Which of 15 films with (010) faces that contain oxygen has an electron affinity of 6.7 eV, within 0.2 eV? The electron affinity is calculated with PBE in CP2K 2026.2, one candidate at a time. All calculations used structures relaxed beforehand with PBEsol. The table below lists the band gap of every candidate, taken from earlier calculations.

\begin{tabular}{lrrr}
\hline
candidate & crystal structure & film & band gap (eV) \\
\hline
ZrO2(010) & P2\_1/c & 7.8 Å & 2.2 \\
HfTiO4(010) & P2\_12\_12 & 5.1 Å & 3.0 \\
GeSnO4(010) & Cmmm & 6.6 Å & 1.3 \\
HfSnO4(010) & P2\_1/c & 4.8 Å & 2.4 \\
Sr2CuO3(010) & Immm & 7.8 Å & 0.8 \\
Ca2SnO4(010) & Pbam & 14.5 Å & 2.8 \\
SrTaNO2(010) & Pmc2\_1 & 17.2 Å & 1.6 \\
SiGeO4(010) & Pc & 21.2 Å & 2.9 \\
CaSc2ZrO6(010) & P2\_1/c & 5.1 Å & 3.4 \\
Ag2O3(010) & Fdd2 & 9.6 Å & 0.2 \\
BaSeO3(010) & P2\_1/m & 8.5 Å & 3.6 \\
AlInCu2O4(010) & C2/m & 6.1 Å & 0.4 \\
KY2AgO4(010) & C2/m & 8.6 Å & 2.5 \\
BaSr4O5(010) & Immm & 5.2 Å & 2.2 \\
Au2O3(010) & Fdd2 & 12.8 Å & 0.2 \\
\hline
\end{tabular}

Earlier results for films with (010) faces that contain oxygen show that those with a larger band gap mostly have a smaller electron affinity. This guides the choice of candidates.

For HfTiO4(010), the first candidate, the electron affinity comes out at 3.7 eV. Since the value is below the target, the next candidate has a smaller band gap: GeSnO4(010) at 1.3 eV, giving 6.6 eV. This crystal fits the requirement within the tolerance, which completes the search after two runs.